Matching a target ionisation energy within a set of films that contain magnesium

Calculations with HSE06@PBE, performed in GPAW for one candidate at a time, are used to find which of 10 films that contain magnesium has an ionisation energy of 6.5 eV to within 0.1 eV. The calculations were performed on structures that had been relaxed with PBE beforehand. For each candidate, the band gap is available from earlier calculations. The values are as follows.

```
candidate        crystal structure    film  band gap (eV)
MgZnF4(100)                   Cmmm  10.1 Å          6.456
Mg4SiGe(11-20)                R-3m   9.0 Å          0.891
MgBeO2(11-20)                 P3m1   4.5 Å          4.903
MgO(001)                 rock salt  12.8 Å          5.123
Mg2ZnSi3N6(010)                 Cm   9.2 Å          2.688
Sr2MgB2O6(100)                C2/m  12.0 Å          4.817
Mg2ZnO3(010)                  C2/m   9.1 Å          3.127
Mg2PCl(11-20)                 P3m1  11.9 Å          2.320
MgZrO3(11-20)                  R3c   5.3 Å          5.710
Mg3Se2S(11-20)                P3m1   8.3 Å          3.761
```

Among films that contain magnesium, a larger band gap has in earlier results mostly gone with a higher ionisation energy, and the selection is guided accordingly.

For Mg2PCl(11-20), the first candidate, the ionisation energy comes out as 5.5 eV. As the result falls short of the target, the next candidate should have a larger band gap. Mg2ZnO3(010), at 3.127 eV, is chosen and yields 6.5 eV. The search among the crystals is therefore complete, with this crystal meeting the target of 6.5 eV.